### Setting the volume per atom of InP (zinc blende) by adjusting the share of In replaced by Al

The target is a volume per atom of 25.026 Å³ for InP (zinc blende), with a tolerance of 0.300 Å³, and the setting to be varied is the share of In replaced by Al. The calculations are done with PBE in CP2K. Only the settings 0, 25, 50, 75 and 100 % are available for the runs.

As a starting point, a run at 100 % yields 20.919 Å³. The search began at one of the two extreme settings, and the value obtained there was too low. This leaves only the settings on a single side as options, and 50 % was run next. It gave 23.578 Å³. By a linear estimate from the two most recent runs, the target lies at about 23 %. The calculation at the nearest available setting, 25 %, gives 25.073 Å³. The value now agrees with the target of 25.026 Å³ within the tolerance, and the search is complete after three runs.